There are 12 crystals of space group Amm2 to choose from. The target is a maximum zone-centre phonon frequency without LO shift of 535.9 cm⁻¹, with a tolerance of 20.0 cm⁻¹. The candidates are calculated one after another with PET-OMat-S in UPET.

The next table shows one value per candidate. It is the mean nearest-neighbour distance, taken from earlier calculations.

\begin{tabular}{lr}
\hline
candidate & mean nearest-neighbour distance (Å) \\
\hline
Ti3Co2NiSi3 & 2.4152 \\
Pd2Pt3RuSi3 & 2.4395 \\
TiWSi4 & 2.5444 \\
Ga3Pt3BC & 2.2043 \\
TaCuS3 & 2.3728 \\
Pd5PtSi3 & 2.4619 \\
AuBiS2 & 2.6954 \\
GaIn3Ag3Au & 2.9279 \\
TaWMo2P4 & 2.4703 \\
ZrFe2WO8 & 1.8750 \\
AlB3As4 & 2.1436 \\
In3Cu2Sn & 2.8578 \\
\hline
\end{tabular}

Among crystals of space group Amm2, a larger mean nearest-neighbour distance mostly goes with a lower maximum zone-centre phonon frequency without LO shift. This is known from earlier results. It helps us choose the next candidate.

I started with TaWMo2P4. The calculation gives 430.4 cm⁻¹. The value lies below the target. A crystal with a smaller mean nearest-neighbour distance is therefore next. This is TaCuS3, at 2.3728 Å. The result is 385.9 cm⁻¹. With TaCuS3, the search moved in the wrong direction. This goes against the rule of thumb. Other things besides the mean nearest-neighbour distance must matter. The next step follows. Since the value is too low, the search moves to a smaller mean nearest-neighbour distance. The next candidate is AlB3As4, with 2.1436 Å. It gives 657.7 cm⁻¹. From the last two results, a straight line points to a mean nearest-neighbour distance near 2.2463 Å. Among those left, Ga3Pt3BC has the closest value, 2.2043 Å. The calculation gives 531.9 cm⁻¹. This crystal meets the target. No further candidates need to be checked.